Target: a mean nearest-neighbour distance of 2.0483 Å for Ta3Nb2VN6 (P3), to within 0.0020 Å. Variable: biaxial strain in the (0001) plane. Calculations: MACE-MPA-0, MACE 0.3.16. Calculations are available only at -1.2, 0, +1.2 and +2.4 %.

Starting at +2.4 %, the value obtained is 2.0793 Å. It is known that stretching a crystal usually moves its atoms apart. As the value so far is too high, the search continued with +1.2 %. The result was 2.0683 Å. A straight line through the last two runs reaches the target at about -1.0 %. The nearest available setting is -1.2 %, which gives 2.0476 Å. This meets the target within the tolerance. No further runs were made.